Using MACE-MPA-0 in MACE 0.3.16, we search for the biaxial strain in the (001) plane at which the mean nearest-neighbour distance of YSc2In2N5 (Imm2) equals 2.2876 Å within 0.0020 Å. Runs are possible only at -2, -1, 0, +1 and +2 %.

The first result, at 0 %, is 2.2958 Å. It is known that stretching a crystal usually moves its atoms apart. With the value too high, the next setting is −2 %, and it gives 2.2793 Å. A straight line through the last two runs reaches the target at about −1.0 %. The nearest available setting, −1 %, gives 2.2876 Å. The result meets the target of 2.2876 Å within tolerance, and the search is complete.